# Determination of the biaxial strain in the (010) plane at which Li2Pd7Pt7 (Cm) attains a given density

At what biaxial strain in the (010) plane does the density of Li2Pd7Pt7 (Cm) come to 14.82 g/cm³? A result within 0.03 g/cm³ is accepted, and each run is made with PBE in Quantum ESPRESSO 7.5. The settings at which a calculation may be performed are restricted to -1.6, -0.8, 0, +0.8 and +1.6 %.

A first run is made at 0 %, and a value of 14.70 g/cm³ is obtained. The next setting is fixed by the observation that stretching a crystal usually lowers its density. As the present value is too low, the run is made at -1.6 %. It gives 14.95 g/cm³. The linear estimate from the last two runs is about -0.77 %. Since -0.8 % is the nearest available setting, it is chosen, and it gives 14.83 g/cm³. The target of 14.82 g/cm³ is thus met within the tolerance, and the search is complete after three runs.